Choice of the biaxial strain in the (001) plane for a prescribed strain normal to the plane of Cu2O (Pn-3m)

For Cu2O (Pn-3m), the biaxial strain in the (001) plane required for a strain normal to the plane of 1.860 % within 0.300 % is located by successive PET-OMat-S runs in UPET. Calculations are available only at the following settings: -1.5, -0.75, +0.75 and +1.5 %.

The search starts at +1.5 %, giving −3.045 %. The current value is too low. Since a crystal that is stretched in a plane usually gets thinner across it, the next run uses +0.75 % and gives −1.559 %. The linear estimate is −0.98 %. The nearest setting, −0.75 %, is calculated next and gives 1.710 %. This meets the target of 1.860 % within tolerance, and the search stops.